Here we search for the pressure that gives CuAu2Sn3 (R-3c) a mean nearest-neighbour distance of 2.6855 Å, within 0.0020 Å, using PBEsol in the unnamed code. Only the settings 0, 1.5, 3 and 4.5 GPa are available for runs.

A first run at 4.5 GPa gives 2.6497 Å. Because pressure usually brings the atoms closer together, a value that is too low points to 1.5 GPa. That run gives 2.6724 Å. A straight line through the last two runs reaches the target at about -0.2 GPa. The nearest available setting is 0 GPa, which gives 2.6850 Å. That is close enough to 2.6855 Å, so we stop.